To identify the strain along [001] under uniaxial stress giving a minimum direct gap of 1.663 eV (tolerance 0.004 eV) for SnSiO4 (Cmmm), we performed PBE calculations in PySCF at several settings. Runs are available at -1, -0.5, 0, +0.5 and +1 % and at no other settings.

Starting at 0 %, we obtain 1.620 eV.

The value is too low. A further run at +0.5 % was needed to determine the direction of the trend, and gives 1.598 eV.

A linear estimate based on the last two points places the target near -0.98 %. We therefore ran at -1 %, the closest setting available, and obtained 1.663 eV.

This meets the target within the tolerance, and the search is therefore complete.

The table below lists all the calculations described above in the order in which they were carried out.

| strain (%) | minimum direct gap (eV) |
|---|---|
| 0 | 1.620 |
| 0.5 | 1.598 |
| -1 | 1.663 |